Target for MgO (rock salt): a band gap of 4.30 eV, within 0.01 eV. I vary the thickness of a film with (001) faces and calculate each setting with r2SCAN in VASP. Runs are possible at 6.3, 8.4, 10.5 and 12.6 Å only, so I have to work with those points.

Starting point: 8.4 Å, giving 4.25 eV.

That is too low, and one run does not tell me which way to move, so I try 6.3 Å next. It gives 4.15 eV.

The last step went the wrong way. At 10.5 Å, on the opposite side, I get 4.30 eV.

The result matches the target of 4.30 eV closely enough, so I end the search.